# Finding the thickness of a film with (110) faces that gives TaVC2 (P4/mmm) a target work function

For TaVC2 (P4/mmm), the thickness of a film with (110) faces is varied until the work function comes to 3.54 eV within 0.02 eV. Runs use GPAW with revPBE+SOC. Before these calculations, each structure was relaxed with PBEsol. Calculations can be run at 4.3, 6.5, 8.6 and 10.8 Å and at no other settings.

Run 1 at 8.6 Å: 3.64 eV. The value is too high. With only one run the direction is unknown, so the next run probes 10.8 Å and gives 3.66 eV. The direction was wrong. A run at 4.3 Å, on the other side, gives 3.35 eV. Next run at 6.5 Å, between 4.3 Å and 8.6 Å, which bracket the target. It gives 3.54 eV. This meets the target 3.54 eV within the tolerance. The search ends here, after four runs.